# Finding the pressure that gives SrLa2SnO6 (P2_1/c) a chosen minimum direct gap

The target is a minimum direct gap of 1.913 eV for SrLa2SnO6 (P2_1/c), within 0.007 eV, and the variable to adjust is the pressure. Each run was a calculation with PBEsol in GPAW 26.7.0. Only a fixed set of settings was available for the calculations, namely 0, 1.5, 3 and 6 GPa, so the answer has to be one of these.

The first run, at 0 GPa, gives 1.879 eV.

The first run used the setting at one end of the available range, and the value it gave was too low. This meant that only the settings on one side of it were left to try, so the next run used 1.5 GPa, which gave 1.910 eV.

Since this is within the tolerance, the search stopped at this point, having taken two runs.